The aim is to find the pressure at which SiO2 (P4_12_12) has a transverse speed of sound of 4.00 km/s (tolerance 0.06 km/s). Calculations were run with PET-OMAD-S in UPET. The available settings are limited to 0, 1.5, 3 and 6 GPa.

Starting at 0 GPa, the value obtained is 4.11 km/s.
The first run used a setting at one end of the available range, and its value was too high. Only settings on one side therefore remain, and the next is 3 GPa, which gives 3.77 km/s.
From a linear estimate the target should lie at roughly 1.0 GPa. The run is made at 1.5 GPa, the closest available setting, and returns 3.81 km/s.
The search closes with no setting found. 0 GPa gives the closest result, 4.11 km/s, and is one of the two neighbouring settings 0 GPa and 1.5 GPa whose results bracket 4.00 km/s. Joining those results with a straight line gives about 0.6 GPa for the target.